Among 8 crystals of space group P4_2/mnm, we want the one whose volume per atom lies within 0.400 Å³ of 17.293 Å³. We calculate the volume per atom for one candidate at a time with PBEsol, using GPAW. For each candidate the mean atomic mass is known in advance. The values are as follows.

```
candidate	mean atomic mass (u)
Tl3Co	168.0
Ga3Ir	100.3
CoP2O6	24.1
In3Co	100.8
NiF2	32.2
HfO2	70.2
Ga3Co	67.0
Ir	192.2
```

For crystals of space group P4_2/mnm, previous results indicate that the volume per atom mostly rises with the mean atomic mass: a higher mean atomic mass tends to mean a larger volume per atom. The choice of candidate follows this trend.

1. Starting with In3Co, we obtain 19.982 Å³.
2. That is above the target, so the next candidate should have a lower mean atomic mass: Ga3Co, whose mean atomic mass is 67.0 u. It gives 15.283 Å³.
3. A straight line through the last two results suggests a mean atomic mass near 81.5 u. HfO2, at 70.2 u, is the nearest remaining candidate and yields 12.546 Å³.
4. HfO2 went the wrong way, contrary to the rule of thumb. Clearly the mean atomic mass does not decide everything here, and we carry on. To bring the value up toward the target, we try a higher mean atomic mass. Ga3Ir, at 100.3 u, gives 17.499 Å³.

This crystal falls within the tolerance of the target, so the search ends with it.